This entry records a search among 12 crystals of space group Cmcm for one with a density of 5.82 g/cm³, within 0.30 g/cm³. Candidates are calculated one after another with PBEsol, using VASP. The table below gives the known mean atomic mass of every candidate.

| candidate | mean atomic mass (u) |
|---|---|
| Na2TeO4 | 34 |
| Nb3N5 | 44 |
| TiWB3 | 53 |
| HfTiSi | 85 |
| Ni | 59 |
| Na2SeO4 | 27 |
| CuHg2P | 124 |
| Ca2AuN | 73 |
| YVAl6 | 38 |
| AgBiSCl2 | 84 |
| FeB | 33 |
| Na2SO4 | 20 |

For crystals of space group Cmcm, previous results suggest that the density is mostly higher when the mean atomic mass is higher, and the candidates are chosen with this in mind.

Ni is tried first and gives 8.94 g/cm³. This is too high, so a crystal with a lower mean atomic mass is tried next: Na2SeO4, whose mean atomic mass is 27 u. It gives 3.21 g/cm³. Drawing a straight line through the two latest results gives a mean atomic mass of about 42 u. Nb3N5, with 44 u, is the nearest of those remaining and gives 5.73 g/cm³. This is the crystal that matches 5.82 g/cm³, so the search finishes here.